The aim is to find the share of B replaced by Ga at which BN (zinc blende) has a band gap of 3.6 eV, to within 0.1 eV. Each run uses PBEsol in PySCF. The crystal structures were relaxed beforehand with r2SCAN. Only the settings 0, 25, 50, 75 and 100 % can be computed.

The first run, at 75 %, gives 2.5 eV.

Since the value is too low and one run cannot indicate the direction, 25 % is tried next and gives 3.6 eV.

The search ends here, after two runs. The result is within the tolerance.